### Finding the thickness of a film with (100) faces that gives GaCuO2 (Pna2_1) a set band gap

Target: a band gap of 0.459 eV for GaCuO2 (Pna2_1), within 0.010 eV. Calculations with PBEsol in the unnamed plane-wave code search over thickness of a film with (100) faces. Only the settings 5.3, 8, 10.7 and 13.3 Å are available for runs.

The search starts at 13.3 Å and gets 0.196 eV. The first run used the extreme setting and gave a value that is too low, so only settings on one side remain. The next is 8 Å, which gives 0.394 eV. Right direction, too short a step. The next run, at 5.3 Å, gives 0.461 eV. That meets the target of 0.459 eV within tolerance. The search stops here, after three runs.

The table below lists each run in the order it was made.

| thickness (Å) | band gap (eV) |
|---|---|
| 13.3 | 0.196 |
| 8 | 0.394 |
| 5.3 | 0.461 |